The aim was to find the biaxial strain in the (110) plane that brings the volume per atom of Zn2HgSn3P6 (P-4m2) to 24.03 Å³, within 0.04 Å³. The calculations used PET-MAD-S 1.6 in UPET. Calculations are available only at -2, -1, 0, +1 and +2 %.

The first run, at 0 %, gave 23.58 Å³.
So far the result is too low. It is known that stretching a crystal usually gives it more volume. The search therefore moves to +2 %. There the value is 24.00 Å³.
This lies within the tolerance of the target value. No further runs are needed.